## Using biaxial strain in the (0001) plane to adjust the in-plane stress of GaInP2 (P3m1)

The question is this. At which biaxial strain in the (0001) plane does the in-plane stress of GaInP2 (P3m1) reach −2.400 GPa, within 0.200 GPa? We answer it with calculations using PBEsol in ABINIT. The available settings are limited to -1.5, -0.75, +0.75 and +1.5 %. Other settings cannot be computed.

We start at +0.75 %. The result is 1.152 GPa. Here the result is too high. Since more stretching needs more tensile stress, we can tell where to look rather than guess. The next run uses −1.5 %, and it yields −2.523 GPa. This is within the tolerance of the target, so the search ends after two runs. Between the runs, an interpolation places exactly −2.400 GPa at about −1.425 %.